Here we look for a strain along [100] under uniaxial stress that brings the volume per atom of TiTaCo6 (P4/mmm) to 11.374 Å³. The tolerance is 0.010 Å³. The runs use PBEsol in SIESTA 5.4.2. The calculations can be done at -3, -1.5, 0, +1.5 and +3 %. No other settings are available.

The first try is at +3 %, and it gives 11.418 Å³. The last value was too high. Since stretching a crystal usually gives it more volume, the right move is toward 0 %. The result there is 11.306 Å³. The linear estimate from the last two runs is about +1.8 %. The nearest setting is +1.5 %. There we get 11.370 Å³. That falls within the tolerance. We are done after three runs.